The share of O replaced by N that gives Ta3VO10 (Pm) a chosen gap between filled and empty levels

This entry finds the share of O replaced by N at which the gap between filled and empty levels of Ta3VO10 (Pm) reaches 0.1 eV, within 0.1 eV. Calculations with r2SCAN in the unnamed plane-wave code supply each value. The crystal structures come from an earlier relaxation with a different method, PBEsol. Only the settings 0, 2.5, 5 and 10 % are available for this search.

A first run at 0 % returns 1.8 eV.

The first result, from a setting at the end of the range, lies above the target. The remaining settings all lie on one side, and the search picks 5 % from them. This run returns 0.6 eV.

The direction is right, the step too small. The next run, at 10 %, gives 0.0 eV.

This lies within the tolerance, so the search stops here.

An interpolation between the runs puts the exact value of 0.1 eV near 9.17 %.